PtSnS4 (P2/m): biaxial strain in the (100) plane required for a specified minimum direct gap

This search looks for the biaxial strain in the (100) plane that brings the minimum direct gap of PtSnS4 (P2/m) to 1.240 eV, to within 0.030 eV, using PBE+D3(BJ) calculations in VASP. The set of permitted settings is limited to -2, -1, 0, +1 and +2 %.

Starting at 0 %, the run returns 1.114 eV. The result lies below the target. To find the direction, a second run at +1 % is needed, and it gives 0.977 eV. The linear estimate from the last two runs is about -0.9 %. The run at -1 %, the closest available setting, gives 1.252 eV. With this result inside the tolerance, the workflow finishes after three runs.